# ScInN2 (C2/m): biaxial strain in the (001) plane for a specified volume per atom

For ScInN2 (C2/m), the biaxial strain in the (001) plane giving a volume per atom of 12.129 Å³, within 0.020 Å³, is located through PET-MAD-S 1.6+D3(BJ) calculations in UPET. Permitted settings for the runs are 0, +1, +2 and +3 %. Intermediate values are not available.

Starting at +1 % gives 11.966 Å³.

The current value is too low, and stretching a crystal usually gives it more volume. The search therefore moves to +2 %. The result there is 12.117 Å³.

The target is met within the tolerance, which ends the search.